### Matching a required band gap within crystals that contain germanium

Goal: among 11 crystals that contain germanium, find one with a band gap of 6.578 eV within 0.200 eV. The band gap is computed with HSEsol in VASP for one candidate after another. Structural relaxation was done separately, with r2SCAN, before the calculations reported here.

The table below gives the known mean atomic mass of each candidate.

| candidate | structure | mean atomic mass (u) |
|---|---|---|
| ZrHfGe2O8 | Cm | 45.25 |
| ZrHf3Si3Ge | Pm | 97.95 |
| ZnGeAs2 | Aem2 | 71.96 |
| ZnGeAs2 | I-42d | 71.96 |
| Si2GeO6 | C2 | 24.98 |
| Si3Ge5 | P3m1 | 55.93 |
| GeC | zinc blende | 42.32 |
| Mg2GeSnO6 | R3 | 33.59 |
| GeC3O8 | C2 | 19.72 |
| Ge2SiN4 | spinel | 32.77 |
| Sc2GeSnO7 | Cm | 35.75 |

Earlier results for crystals that contain germanium show that those with a higher mean atomic mass mostly have a smaller band gap. This relation guides the choice among the candidates.

The first candidate is Ge2SiN4, with a band gap of 2.926 eV.

Below the target, so next comes GeC3O8, whose mean atomic mass is lower at 19.72 u. It gives 6.442 eV.

This is the crystal I was looking for, so the search ends here.